We want to know at which pressure the band gap of AlBiS3 (R3c) comes to 1.25 eV, give or take 0.01 eV. The calculations were done with PBEsol in the unnamed code. Keep in mind that we can run it at 0, 0.5, 1 and 1.5 GPa, and at no other setting.

I started at 0 GPa, which gave 1.32 eV. Next comes 1 GPa, with a result of 1.26 eV. The reason for this choice is that the first run, at an end of the available settings, gave a value that was too high, which leaves only one side open. This result is close enough to 1.25 eV, so no further runs are needed. The search took two runs in total.